### A worked search: maximum zone-centre phonon frequency without LO shift across crystals of space group R3

In this example we search 9 crystals of space group R3 for one with a maximum zone-centre phonon frequency without LO shift of 884.58 cm⁻¹, within 20.00 cm⁻¹. Each candidate's maximum zone-centre phonon frequency without LO shift is calculated in turn with PBEsol in the unnamed code.

Here is the mean nearest-neighbour distance of each candidate, as found in earlier calculations.

```
candidate,mean nearest-neighbour distance (Å)
Li2TaNbO6,1.93
GdGa3O6,1.97
InNi2SbO6,2.02
Ru4SiGe3,2.42
Ru4Si3Ge,2.39
TiIn3O6,2.05
Mg2TiGeSe6,2.54
NaTi2BiO6,1.97
LaAl2GaO6,1.96
```

In earlier results for crystals of space group R3, the mean nearest-neighbour distance and the maximum zone-centre phonon frequency without LO shift mostly move in opposite directions, with a larger mean nearest-neighbour distance going with a lower maximum zone-centre phonon frequency without LO shift. This tells us which candidate to pick. We start with LaAl2GaO6, whose maximum zone-centre phonon frequency without LO shift comes out as 723.28 cm⁻¹. That is too low, so we pick a crystal with a smaller mean nearest-neighbour distance: Li2TaNbO6, whose mean nearest-neighbour distance is 1.93 Å. It gives 889.08 cm⁻¹. The result is near enough to 884.58 cm⁻¹, and this crystal is the one we wanted.